**Finding the pressure that gives SiO2 (I-42d) a target lattice parameter a**

We look for the pressure at which SiO2 (I-42d) has a lattice parameter a of 4.38 Å, within 0.03 Å, using r2SCAN calculations in VASP. Calculations are available only at the following settings: 0, 2, 4 and 8 GPa.

The search begins at 0 GPa, with a result of 4.96 Å.

So far the result is too high. It is known that pressure usually shortens the lattice parameters. The search therefore continues with 4 GPa and obtains 4.63 Å.

A straight line through the last two runs reaches the target at about 7.0 GPa. The nearest available setting is 8 GPa, which gives 4.37 Å.

The search is complete, since the result now meets the target of 4.38 Å within the tolerance. It used three runs.